Among 13 crystals of space group Immm, one is wanted with a formation energy of -0.75 eV/atom, give or take 0.10 eV/atom. The formation energy comes from PBEsol calculations in VASP, run for one candidate at a time.

Here are the candidates together with their mean nearest-neighbour distance, as found in earlier calculations.

```
candidate    mean nearest-neighbour distance (Å)
ZrHf2Nb2N5                                 2.213
YGa2N3                                     2.124
Zr3V2N5                                    2.168
W2Mo                                       2.638
YAl2N3                                     2.067
VPt2                                       2.673
ScIn2N3                                    2.272
TaNb3Al4O16                                1.940
HfNb2C3                                    2.241
Ti2TaNbO8                                  1.989
VCu2                                       2.443
Ti3V2N5                                    2.066
Hf3V2N5                                    2.127
```

As a guide, earlier results show that crystals of space group Immm with a larger mean nearest-neighbour distance mostly have a higher formation energy.

1. The first candidate is VPt2, and its formation energy comes out as -0.58 eV/atom.
2. That is above the target. Next comes VCu2, with a smaller mean nearest-neighbour distance of 2.443 Å, and it gives 0.12 eV/atom.
3. The result for VCu2 moved away from the target, against the rule of thumb, so the mean nearest-neighbour distance is not all that counts. The search goes on. Since the result is above the target, a crystal with a smaller mean nearest-neighbour distance comes next. HfNb2C3, at 2.241 Å, gives -0.79 eV/atom.

So this is the crystal in question, and the search stops after three runs.